Which of 12 crystals that contain titanium has a transverse speed of sound within 0.1 km/s of 2.8 km/s? Candidates are calculated one by one with r2SCAN in the unnamed plane-wave code. Earlier calculations provide the mean nearest-neighbour distance of all candidates. They are collected in the table below.

```
candidate  structure  mean nearest-neighbour distance (Å)
HfTiB2        P4/mmm                                2.340
TiAl2Ag       P4/mmm                                2.809
TiAs       rock salt                                2.586
Zr2HfTiN4     P4/mmm                                2.251
Ti3Al2Mo3        R32                                2.564
Ti3AlN4         R-3m                                2.069
TiO2        I4_1/amd                                1.933
Ti3NbN4        Pm-3m                                2.142
TiGa2Ag        P-6m2                                2.768
HfTiCN        P4/mmm                                2.214
HfTiCO        P4/mmm                                2.206
TiAl          P4/mmm                                2.815
```

The candidates are crystals that contain titanium. For such crystals that contain titanium, earlier results link a larger mean nearest-neighbour distance with a lower transverse speed of sound in most cases. The choice relies on this link.

Starting with HfTiCN, the result is 4.6 km/s. To bring the value down, TiGa2Ag is calculated next, with a larger mean nearest-neighbour distance of 2.768 Å. It yields 2.8 km/s. The value falls inside the tolerance. This is the crystal the search was for.